A search over the pressure for a given volume per atom of CrFeCoSi (F-43m)

We wanted to find the pressure at which the volume per atom of CrFeCoSi (F-43m) came to 10.2 Å³, within 0.1 Å³, and answered this with MACE-MPA-0 calculations in MACE. Runs could be carried out only at 0, 5, 10 and 20 GPa, so the search was restricted to these settings.

Starting at 0 GPa, we found 11.0 Å³. At this stage the value was too high. It is known that pressure lowers the volume per atom. The search therefore continued with 5 GPa, and the result was 10.7 Å³. Drawing a straight line through the last two results, we estimated the target at about 13.3 GPa. We ran at 10 GPa, the nearest available setting, and obtained 10.5 Å³. A straight line through the last two runs reached the target at about 17.5 GPa. The nearest available setting was 20 GPa, which gave 10.2 Å³. With the result inside the tolerance around the target of 10.2 Å³, the search finished after four runs.